At what biaxial strain in the (11-20) plane does the density of Hf2VN3 (P-3m1) come to 11.968 g/cm³, give or take 0.030 g/cm³? This search answers the question with r2SCAN calculations run in VASP. Runs are available at -2.4, -1.2, 0, +1.2 and +2.4 % and at no other settings.

A first calculation at +1.2 % returns 11.560 g/cm³.
The value obtained so far is too low. Since stretching a crystal usually lowers its density, the next run uses -1.2 %, which gives 11.802 g/cm³.
The linear estimate from the last two runs is about -2.8 %. The nearest setting we can use is -2.4 %, and it gives 11.987 g/cm³.
This is within the tolerance, so the search is complete.